The question addressed here is at which biaxial strain in the (100) plane the minimum optical phonon frequency of SiGe (Pmma) comes to 87 cm⁻¹ within 1 cm⁻¹. Calculations with PET-OMAD-S in UPET provide the answer. Runs can be carried out at -3, -2, -1 and 0 %, and at no other setting.

The search begins at 0 %, where the result is 93 cm⁻¹. The value from the first run, made at the end of the available range, is too high. The search accordingly moves to the settings that remain on one side, beginning with -1 %, which gives 90 cm⁻¹. Following a straight line through the two latest results leads to about -2.0 %. The nearest setting, -2 %, produces 87 cm⁻¹. This satisfies the tolerance, which concludes the search.